## Controlling the lattice parameter a of Ti7C3N4 (I4mm) with the pressure

To find the pressure at which Ti7C3N4 (I4mm) has a lattice parameter a of 2.9829 Å (within 0.0009 Å), I ran GFN1-xTB calculations in tblite. Calculations can only be done at 0, 1.5, 3 and 4.5 GPa.

At 0 GPa, the first calculation gives 2.9891 Å. So far the value is too high. The next setting follows from the fact that pressure usually shortens the lattice parameters, which points to 3 GPa. Its result is 2.9776 Å.

A linear estimate from the last two points puts the target near 1.6 GPa. The closest setting that can be run is 1.5 GPa, and it gives 2.9832 Å. That result is within the tolerance of the target, which ends the search.